**Search over shear strain between [010] and [001] for a target effective hole mass in Cd4SiS6 (Cc)**

Using Quantum ESPRESSO with PBEsol, we look for the shear strain between [010] and [001] at which the effective hole mass of Cd4SiS6 (Cc) comes to 1.57 mₑ, to within 0.02 mₑ. Sampling is restricted to 0, +1.5, +3 and +4.5 %, with nothing in between.

With 0 % as the starting point, the value is 1.21 mₑ.

A first run at the outermost setting fell short, giving a value that was too low. Settings on the opposite side are all that remain. At +1.5 %, the result is 1.26 mₑ.

Since the last step fell short, the next run goes further, to +3 %, and gives 1.40 mₑ.

Drawing a straight line through the last two points puts the target near +4.8 %, so +4.5 % comes next and gives 1.56 mₑ.

This falls within the tolerance, so the search for 1.57 mₑ ends with four runs.